## Search over pressure for a target mean nearest-neighbour distance of Ba2TiSnO6 (P4/mmm)

For Ba2TiSnO6 (P4/mmm), the question was at which pressure its mean nearest-neighbour distance would equal 2.14 Å, within 0.01 Å. It was answered with rigid-ion Morse calculations run in LAMMPS. No runs were possible at settings other than 0, 4, 8 and 16 GPa.

The search began at 0 GPa, which gave 2.17 Å.

At this point the result was too high. It is known that pressure usually brings the atoms closer together, so the search moved to 8 GPa. This gave 2.14 Å. That value was close enough to 2.14 Å, and the search stopped there, having taken two runs.